This section locates, by SevenNet-l3i5 calculations in SevenNet 0.13.0, the biaxial strain in the (0001) plane for which the mean nearest-neighbour distance of Ba2LaTaO6 (R-3) equals 2.210 Å within 0.002 Å. Calculations are available only at 0, +1, +2 and +3 %.

We begin at 0 %, which gives 2.206 Å. It is known that stretching a crystal usually moves its atoms apart. As the result was too low, the search moved to +2 % and obtained 2.228 Å. Since the results at 0 % and +2 % bracket the target, we run at +1 %, between the two, and obtain 2.216 Å. The search ends unsuccessfully: 0 % and +1 % are neighbours whose results enclose 2.210 Å, yet both miss the tolerance. Interpolating linearly gives about +0.4 %. Of the two, 0 % is closer, at 2.206 Å.